### Finding the share of P replaced by Sb that gives LaP (rock salt) a chosen lattice parameter a

The task is to find the share of P replaced by Sb at which LaP (rock salt) has a lattice parameter a of 6.46 Å. A result within 0.02 Å counts. We use PBEsol in VASP 6.6.1. The available settings are 0, 25, 50, 75 and 100 %. No values in between can be computed here.

We start at 25 %. The result is 6.11 Å. We are too low, and one point says nothing about the slope. Next we run at 0 %, and get 5.98 Å. Fit a straight line to the last two points. The target falls at roughly 92 %. So we run at 100 %, the nearest setting. We get 6.45 Å. That meets the tolerance. No further runs are needed.